This entry determines the strain along [11-20] under uniaxial stress at which the mean nearest-neighbour distance of Ta2WB6 (R-3m) reaches 1.9700 Å, within 0.0010 Å, using PBEsol calculations in VASP 6.6.1. Calculations are available only at the following settings: -2, -1, 0, +1 and +2 %.

At 0 %, the starting point, the result is 1.9590 Å.

Given that stretching a crystal usually moves its atoms apart, and that the present result is too low, the search continues with +1 %. The value there is 1.9647 Å.

Drawing a straight line through the two latest results puts the target near +1.9 %. At +2 %, the nearest setting, the result is 1.9706 Å.

That result meets the target of 1.9700 Å within the tolerance, so no further runs are needed.